We look for the share of Sr replaced by Ba that brings the lattice parameter a of Sr (fcc) to 6.27 Å within 0.02 Å, calculating with r2SCAN in VASP 6.6.1. We can perform runs at 0, 37.5, 50, 87.5 and 100 %, but at no other settings.

A first calculation at 87.5 % returns 6.40 Å. This is too high. One run does not show which way to move, so a second run is made at 100 %. It gives 6.43 Å. Assuming a straight-line dependence through the last two runs, the target would be met at about 33 %. At 37.5 %, the nearest available setting, the result is 6.23 Å. A straight line through the last two runs reaches the target at about 50 %. The nearest available setting is 50 %, which gives 6.28 Å. With 6.28 Å, the run at 50 % meets the target. The answer is therefore 50 %, found after four runs.

The following table gathers the runs described so far, listed in the sequence in which they were performed.

```
share replaced (%)  a (Å)
87.5                 6.40
100                  6.43
37.5                 6.23
50                   6.28
```